Among 13 crystals that contain titanium, we seek one whose formation energy is −0.382 eV/atom, to within 0.080 eV/atom. Each candidate is calculated in turn with r2SCAN, using the unnamed code.

Earlier calculations provide the mean nearest-neighbour distance for every candidate. These values are collected below.

\begin{tabular}{lr}
\hline
candidate & mean nearest-neighbour distance (Å) \\
\hline
Ti2CuW (P4/mmm) & 2.70 \\
TiNbCu2 (Pmmm) & 2.65 \\
TiSnPb2O6 (P4mm) & 2.05 \\
TiMoSiC (P6\_3mc) & 2.24 \\
TiVSi2Ge2 (F222) & 2.54 \\
SrTi2PbO6 (Pmn2\_1) & 2.01 \\
TiMoSi (P3m1) & 2.51 \\
TiZnSeC (R3m) & 2.06 \\
TiNiSi2 (Pmn2\_1) & 2.40 \\
TiNbN2 (R3m) & 1.99 \\
ZrTiN (Pmn2\_1) & 2.14 \\
ThTiB4 (Cmmm) & 2.07 \\
Ti3Mo3Si4 (Amm2) & 2.47 \\
\hline
\end{tabular}

Earlier results for crystals that contain titanium show that those with a larger mean nearest-neighbour distance mostly have a higher formation energy as well. This guides the choice of the next candidate.

The search starts at TiNiSi2, whose calculated formation energy is −0.545 eV/atom. The result falls short of the target. We therefore turn to Ti3Mo3Si4, whose mean nearest-neighbour distance is larger at 2.47 Å, and obtain −0.630 eV/atom. The result for Ti3Mo3Si4 does not follow the expected tendency, moving away from the target. We conclude that the mean nearest-neighbour distance is not all that counts and carry on. As the result is too low, we proceed to TiVSi2Ge2, whose mean nearest-neighbour distance of 2.54 Å is larger. The calculation gives −0.337 eV/atom. The result matches the target of −0.382 eV/atom within the tolerance, so this is the crystal we were looking for.